The goal is an ionisation energy of 5.78 eV, within 0.07 eV, among 15 films with (11-20) faces. The candidates are calculated one by one with r2SCAN in GPAW.

For each candidate, the band gap is known from earlier work, and the table below summarises it.

```
candidate        crystal structure             film  band gap (eV)
ZnHgSeS(11-20)                P3m1            8.1 Å          1.780
MgTe(11-20)               wurtzite           13.8 Å          3.307
AlInAs2(11-20)                P3m1            4.1 Å          2.186
InAs(11-20)               wurtzite            4.3 Å          2.072
GaInTe2(11-20)                R-3m            4.3 Å          0.802
In2AsP(11-20)                  R3m            8.4 Å          1.382
Al2GaAs3(11-20)               P3m1            6.0 Å          0.642
Si(11-20)                      R-3  7.0 Å, H-capped          1.510
B2PN(11-20)                    R3m           10.1 Å          0.207
Al2AsP(11-20)                  R3m            7.9 Å          1.636
MgSiO3(11-20)                  R3c            7.3 Å          4.427
CdSn2As2(11-20)               R-3m            6.1 Å          0.225
Tl3AsSe3(11-20)                R3m            9.8 Å          1.478
ZnCdO2(11-20)                 P3m1            5.1 Å          1.385
Cs2O(11-20)                   R-3m           10.3 Å          1.102
```

For films with (11-20) faces, earlier results suggest that the band gap and the ionisation energy mostly rise together, so those with a larger band gap tend to have a higher ionisation energy. This guides the choice.

1. For MgTe(11-20), the first candidate, the calculation yields 6.17 eV.
2. The target lies below this value. The next crystal should have a smaller band gap, and InAs(11-20), at 2.072 eV, is chosen. Its result is 5.54 eV.
3. Drawing a straight line through the two latest results suggests a band gap of roughly 2.542 eV. The closest remaining crystal is AlInAs2(11-20), at 2.186 eV, which yields 5.75 eV.

With this result the search is complete, as this crystal is the one we set out to find.